Take 10 crystals of space group Amm2 that contain phosphorus. We're looking for a transverse speed of sound of 2.46 km/s, to within 0.07 km/s. We compute one candidate at a time, with MACE-MPA-0 in MACE 0.3.16.

Here is what earlier calculations give for the volume per atom of each candidate.

| candidate | volume per atom (Å³) |
|---|---|
| Ca8Bi3PO2 | 26.259 |
| Sc2ZrRu3P3 | 15.211 |
| In4Sb3P | 33.624 |
| Ga2In2SbP3 | 25.786 |
| AlGa3Sb2P2 | 24.904 |
| Al4SbP3 | 22.571 |
| GaIn3Sb3P | 32.261 |
| TaNbMo2P4 | 14.817 |
| Al2GaBP3N | 15.773 |
| Al2Ga2Sb3P | 27.339 |

In crystals of space group Amm2 that contain phosphorus, earlier results link the two the other way round. A larger volume per atom mostly means a lower transverse speed of sound. We let that steer the choice.

First candidate: AlGa3Sb2P2. Result: 2.68 km/s.

The value is too high, so we move to a larger volume per atom. We take Al2Ga2Sb3P (27.339 Å³) and get 2.47 km/s.

That is within the tolerance of the target. So we have found it, after two runs.